### Target minimum direct gap of Ag5Cl4F (I4/mmm): scan over biaxial strain in the (001) plane

The minimum direct gap of Ag5Cl4F (I4/mmm) was to be brought to 1.38 eV, within 0.01 eV, by choice of the biaxial strain in the (001) plane. The runs used vdW-DF2 in SIESTA. Relaxation of the structures had been done with r2SCAN, ahead of the calculations listed here. The set of settings was fixed in advance at -1.2, 0, +1.2 and +2.4 %, so runs could be made at these values only.

The first run, at 0 %, gave 1.35 eV.

Too low so far. One run alone could not show the direction, and a second was made at +2.4 %, with 1.41 eV.

The last two runs, joined by a straight line, met the target near +1.2 %. The next run used +1.2 %, as near as was available, and gave 1.38 eV.

This was within the tolerance, and the search ended after three runs.